Adjustment of the change in volume per atom of BP (zinc blende) by pressure

This entry records the search for the pressure at which the change in volume per atom of BP (zinc blende) reaches -1.1 %, within 0.2 %. Each run is a PBEsol calculation performed in VASP. Calculations are available only at the following settings: 2, 4, 6 and 8 GPa.

The search begins at 4 GPa, where the result is -2.2 %.

The value is too low, and one run alone does not indicate how the setting should change. A second calculation at 8 GPa yields -4.3 %.

Linear estimation from the two latest results suggests a setting of about 1.9 GPa. The nearest one available, 2 GPa, returns -1.1 %.

This lies within the tolerance around the target of -1.1 %, and the search ends after three runs.